Which of 15 tin-doped crystals has a change in volume per atom of 3.406 %, within 0.100 %? The change in volume per atom is calculated for one candidate at a time with r2SCAN in the unnamed code. The table below lists the distance to the site's neighbours of each candidate, as known from earlier calculations.

| candidate | crystal structure | defect | mean distance to neighbours (Å) |
|---|---|---|---|
| TiAlCo2 | Heusler | Sn-doped, cell of 32 atoms | 2.59 |
| Ti3AlC | Pm-3m | Sn-doped, cell of 35 atoms | 2.99 |
| AlGaInAs3 | Cm | Sn-doped, cell of 36 atoms | 2.65 |
| LaGaO3 | R-3c | Sn-doped, cell of 40 atoms | 2.11 |
| TiAl3 | Cu3Au type | Sn-doped, cell of 32 atoms | 2.87 |
| ZrO2 | Pca2_1 | Sn-doped, cell of 24 atoms | 2.16 |
| LaGa2PtIr | Cmme | Sn-doped, cell of 30 atoms | 2.62 |
| Al4Ga4As3P5 | Cm | Sn-doped, cell of 32 atoms | 2.58 |
| In5Sb4P | R3m | Sn-doped, cell of 30 atoms | 2.78 |
| AlInP2 | P3m1 | Sn-doped, cell of 32 atoms | 2.60 |
| GaAs | Pa-3 | Sn-doped, cell of 64 atoms | 2.64 |
| Nb3Si | Pm-3n | Sn-doped, cell of 32 atoms | 2.95 |
| AlCuSe2 | I-42d | Sn-doped, cell of 32 atoms | 2.59 |
| LaAlO3 | Imma | Sn-doped, cell of 40 atoms | 2.01 |
| Th2GaH4 | I4/mcm | Sn-doped, cell of 42 atoms | 3.21 |

Among tin-doped crystals, a larger distance to the site's neighbours has in earlier results mostly gone together with a smaller change in volume per atom. The search draws on this tendency.

Starting with Sn-doped Th2GaH4, we obtain 1.064 %. The next candidate, Sn-doped Al4Ga4As3P5, has a smaller distance to the site's neighbours of 2.58 Å, since the last result was too low. It gives 2.356 %. A linear estimate gives a distance to the site's neighbours of about 2.07 Å for the target. Of the candidates left, Sn-doped LaGaO3 lies closest, at 2.11 Å. It gives 3.444 %. The tolerance is satisfied. The search ends with this crystal.